For PrAlSn (I4_1md), the biaxial strain in the (001) plane is varied until the mean nearest-neighbour distance comes to 2.853 Å within 0.003 Å, with each run calculated by SevenNet-0 in SevenNet 0.13.0. Runs are possible only at the following settings: -3, -1.5, 0, +1.5 and +3 %.

The search begins at −3 %, which gives 2.836 Å. At present the value is too low. Physics tells us that stretching a crystal usually moves its atoms apart, so −1.5 % comes next. Its result is 2.853 Å. That is close enough to 2.853 Å, and the search stops after two runs.